At what thickness of a film with (11-20) faces does the mean nearest-neighbour distance of NaBiS2 (R-3m) equal 2.64 Å to within 0.01 Å? This is determined by MACE-MPA-0 calculations in MACE 0.3.16. Calculations are available only at the following settings: 4, 8, 12 and 16.1 Å.

The search begins at 4 Å, where the value obtained is 2.59 Å. An extreme setting was used first and gave a value below the target. The search is thus confined to the settings on the opposite side, of which 12 Å is taken next. It yields 2.69 Å. The runs at 4 Å and 12 Å bracket the target, so 8 Å, lying between them, is calculated next and gives 2.64 Å. The deviation from 2.64 Å is within the tolerance. The search is complete after three runs.

All runs described above are listed below in the order in which they were made.

```
thickness (Å)  mean nearest-neighbour distance (Å)
4                                             2.59
12                                            2.69
8                                             2.64
```